### Picking a crystal from crystals of space group Pm by its mean nearest-neighbour distance

Which of 13 crystals of space group Pm had a mean nearest-neighbour distance of 2.902 Å, within 0.050 Å? To find out, we calculated the mean nearest-neighbour distance of one candidate at a time, using HSE06 in VASP.

The table below lists the mean atomic mass of each candidate, which was already known before the search.

```
candidate      mean atomic mass (u)
Sc2AlGa4InAs8                  69.4
SnPbTeSe                      133.1
Cu3AgSb4S8                     65.1
Ge3PbTe4                      116.9
Sb3As5Te6                     107.5
Ga4SbAs3                       78.2
Mg3ZnSe2S2                     45.0
Si3CN4                         19.0
Bi2SbAs5Te6                   120.0
SiC3N4                         15.0
Pb8Te3SeS4                    140.5
SiSn5N8                        52.4
ScAlGa4In2As8                  73.7
```

Among crystals of space group Pm, a higher mean atomic mass had mostly gone together with a larger mean nearest-neighbour distance in earlier results. This pattern helped us decide which candidate to try.

Our first calculation was for Mg3ZnSe2S2, which gave 2.431 Å.

We were below the target. Following the rule of thumb, we tried Ga4SbAs3, whose mean atomic mass of 78.2 u is higher. The result was 2.479 Å.

The last value was too low, so we looked for a higher mean atomic mass. With 116.9 u, Ge3PbTe4 fit, and it gave 2.854 Å.

This was the crystal we had been looking for, so the search stopped here.